The task here is to find the strain along [110] under uniaxial stress that brings the transverse strain of AlNi (CsCl type) to 0.59 %, with a tolerance of 0.05 %. The answer comes from calculations with r2SCAN using the unnamed code. Calculations are available only at the following settings: -2, -1, +1 and +2 %.

A first run at -1 % yields 0.26 %.

The value so far is too low. Since a crystal that is stretched in one direction usually shrinks across it, the next setting should lie on the side this indicates, so we try -2 %. It gives 0.56 %.

This lies close enough to the target, and we stop here.